Dependence of the band gap of Cs2O (R-3m) on pressure

The aim is the pressure that brings the band gap of Cs2O (R-3m) to 1.44 eV within 0.05 eV. The calculations use PBEsol in VASP 6.6.1. Calculations are available only at 0, 1.5, 3 and 4.5 GPa.

The first run, at 0 GPa, gives 0.93 eV. Because the first run, at the end of the range, produced a value below the target, the search continued on the only side left. The run at 1.5 GPa gave 1.47 eV. This result lies within the tolerance, which ends the search after two runs.